# A search over the strain along [010] under uniaxial stress for a target volume per atom of CuAuSn2 (Pnnm)

Using VASP at the PBE level, I search for the strain along [010] under uniaxial stress that brings the volume per atom of CuAuSn2 (Pnnm) to 21.71 Å³, with a tolerance of 0.01 Å³. Only the settings -2, -1, 0, +1 and +2 % could be computed, so the answer has to be chosen from among them.

I begin at 0 %, where I find 21.67 Å³. At this point my result was too low. It is known that stretching a crystal usually gives it more volume, so the next setting I chose was +1 %, and it yielded 21.71 Å³. This matches the target of 21.71 Å³ within the tolerance, so I stopped the search after two runs.